**Matching a desired mean nearest-neighbour distance within a set of crystals of space group P4/mmm**

Here we search 10 crystals of space group P4/mmm for one with a mean nearest-neighbour distance of 2.41 Å, accepting a deviation of 0.04 Å. The calculations, made one candidate at a time, use PET-OMat-S in UPET.

To guide the search we use the mean atomic mass, which is known for each candidate and shown in the following table.

```
candidate    mean atomic mass (u)
Co2NiSi3                    43.47
ZnNi                        62.04
RbSr3AsSe2                  83.03
CsPb4As3                   148.31
MgZnSe2                     61.91
TaFeSn2O6                   57.02
K2FeCuH6                    20.36
CaZrPt6                    162.72
Al6Ni3PtRu2                 61.27
TiTaC2                      63.21
```

Among crystals of space group P4/mmm, a higher mean atomic mass has mostly gone together with a larger mean nearest-neighbour distance in earlier results. This helps us decide which candidate to try next.

To begin with, we calculate Al6Ni3PtRu2 and find a mean nearest-neighbour distance of 2.55 Å. Because this is too high, the next run is for Co2NiSi3, a crystal with a lower mean atomic mass (43.47 u). It yields 2.41 Å. This crystal meets the target within the tolerance, which concludes the search.